The aim is to find the pressure that brings the lattice parameter a of ZrTiSi2 (Pmm2) to 3.69 Å within 0.01 Å. We calculate this with PBE in VASP 6.6.1. We compute this quantity only at 0, 5, 10 and 15 GPa.

A first calculation at 0 GPa gives 3.78 Å.

Because pressure usually shortens the lattice parameters and the present value is too high, we choose 5 GPa as the next setting. It gives 3.75 Å.

A linear estimate from the last two runs puts the target near 15.0 GPa, so we run at 15 GPa, the closest available setting, and obtain 3.68 Å.

With this value inside the tolerance around the target of 3.69 Å, the search concludes.